Using SevenNet with SevenNet-0, we locate the thickness of a film with (110) faces at which MgNi2Sn (Heusler) reaches a mean nearest-neighbour distance of 2.5696 Å to within 0.0010 Å. The available settings are limited to 6.5, 8.6, 10.8 and 12.9 Å.

The first run, at 10.8 Å, gives 2.5853 Å. The result lies above the target, so we probe 12.9 Å to see which way the value moves. This run gives 2.5945 Å.

Since the previous step goes in the wrong direction, we try 8.6 Å on the other side, which yields 2.5691 Å. This lies within the tolerance of the target, and the search ends here.

The table that follows gives each run described above, in chronological order.

```
thickness (Å)  mean nearest-neighbour distance (Å)
10.8                                        2.5853
12.9                                        2.5945
8.6                                         2.5691
```